**Finding the biaxial strain in the (001) plane that gives V4Zn5 (I4/mmm) a chosen in-plane stress**

Which biaxial strain in the (001) plane gives V4Zn5 (I4/mmm) an in-plane stress of 2.87 GPa within 0.30 GPa? Runs with LDA in SIESTA 5.4.2 answer this. The available settings are limited to -1.6, -0.8, +0.8 and +1.6 %.

First run at −0.8 % gives −1.08 GPa. +0.8 % comes next, because the value is too low and more stretching needs more tensile stress. It yields 1.34 GPa. A straight line through the last two results points to about +1.81 %. The nearest setting, +1.6 %, gives 2.91 GPa. With 2.91 GPa at +1.6 %, the target of 2.87 GPa is met after three runs.